# Finding the shear strain between [0001] and [11-20] that gives LaNi2Si (R-3m) the wanted mean nearest-neighbour distance

I am searching for the shear strain between [0001] and [11-20] that brings the mean nearest-neighbour distance of LaNi2Si (R-3m) to 2.5271 Å, within 0.0007 Å. Each run is a CHGNet 0.3.0 calculation in the chgnet package. The settings open to me are 0, +1.12, +2.25 and +3.38 %, and nothing else.

I started at 0 % and got 2.5303 Å.

My starting point was already at the end of the range, and the result there was too high. That leaves only one direction to go, so the next run was +2.25 %, which gave 2.5258 Å.

Drawing a straight line through the last two points puts the target near +1.6 %. At +1.12 %, the nearest available, the result is 2.5295 Å.

The search ends here. 2.5271 Å lies between what +1.12 % and +2.25 % give, and there is nothing available between them. Both results are outside tolerance. Closest: +2.25 %, 2.5258 Å. Linear estimate for the target: about +1.9 %.